The aim is to find the biaxial strain in the (100) plane at which the band gap of HfWO5 (Pmn2_1) equals 1.38 eV to within 0.01 eV. Calculations were performed with LAK in VASP. The structures used in these calculations had previously been relaxed with r2SCAN. Calculations are available only at -1, 0, +1 and +2 %.

The search starts at 0 %, with a result of 1.31 eV.

Since the result falls short of the target and one run does not indicate the direction, a second calculation was made at +2 %. It yields 1.38 eV. This value lies within the tolerance of the target, and the search stops here.